### Finding the strain along [100] under uniaxial stress that gives Sr2MoO4 (I4/mmm) the wanted transverse strain

For Sr2MoO4 (I4/mmm), I look for the strain along [100] under uniaxial stress that brings the transverse strain to -0.6 %, with a tolerance of 0.1 %. Each run is a PBEsol calculation in VASP 6.6.1. I can only run the calculation at the following settings: -2.4, -1.2, +1.2 and +2.4 %.

The first run, at -2.4 %, gives 0.5 %.

My result is too high at this point. Since a crystal that is stretched in one direction usually shrinks across it, the next setting should be +1.2 %. It gives -0.3 %.

A linear estimate based on the last two runs gives about +2.5 %. Since +2.4 % is the nearest setting available, I run it and find -0.6 %.

That is close enough to the target of -0.6 %, and I stop after three runs.